We want the strain along [001] under uniaxial stress at which Sb2S3 (Pnma) has a mean nearest-neighbour distance of 2.5597 Å. A tolerance of 0.0006 Å is allowed. The runs use rev-vdW-DF2 in VASP 6.6.1. Only -1.5, -0.75, 0, +0.75 and +1.5 % can be used as settings.

First run: 0 %. Result: 2.5542 Å. The result lies below the target. To see which way to move, we run at +1.5 %. The value there is 2.5486 Å. The last two runs define a straight line. It meets the target at roughly -1.47 %. At -1.5 %, the nearest setting, we get 2.5599 Å. This meets the target of 2.5597 Å. The search took three runs.